Selecting from films that contain tin by surface energy

Calculations with r2SCAN in VASP 6.6.1 are used to search 10 films that contain tin. The target is a surface energy of 0.271 J/m², with a tolerance of 0.030 J/m². One candidate is calculated at a time.

The mean nearest-neighbour distance of each candidate is known from earlier calculations. The values are listed below.

```
candidate	crystal structure	film	mean nearest-neighbour distance (Å)
Cu3AuSn4(10-10)	P-3m1	10.8 Å	2.5897
SnTe(001)	rock salt	9.4 Å	3.0713
NiAg2Sn(100)	P4/nmm	6.3 Å	2.6513
Ge4SnTe4Se(11-20)	R3m	4.2 Å	2.7319
Sr2TiSnO6(100)	I4/m	5.6 Å	2.0122
HfSnO4(010)	P2_1/c	4.8 Å	1.9707
AuSn(110)	CsCl type	7.4 Å	2.9925
CdSn2As2(11-20)	R-3m	6.1 Å	2.6884
Sn2Pb3S5(010)	C2/m	8.8 Å	2.7801
KSnAs(10-10)	P6_3mc	3.6 Å	2.7958
```

The choice is guided by a trend. For films that contain tin, those with a larger mean nearest-neighbour distance mostly show a lower surface energy.

A first calculation, for NiAg2Sn(100), gives a surface energy of 1.041 J/m².

The result lies above the target. We therefore turn to a crystal with a larger mean nearest-neighbour distance: SnTe(001), at 3.0713 Å. Its value is 0.246 J/m².

With this result the target is met. The search ends here.